At what biaxial strain in the (0001) plane does BN (P-6m2) reach a band gap of 5.68 eV, within 0.01 eV? To find out, I run calculations with HSE06@PBE in GPAW. The structures used here come from earlier relaxations with rev-vdW-DF2. Runs are possible only at the following settings: -3, -2, -1 and 0 %.

The first run, at -2 %, gives 5.79 eV. The result lies above the target, and the direction is not yet known. A run at -1 % gives 5.74 eV. A linear estimate from the last two points puts the target near +0.2 %. I run at 0 %, the closest setting, and get 5.68 eV. This lies within the tolerance of the target, so the search ends here.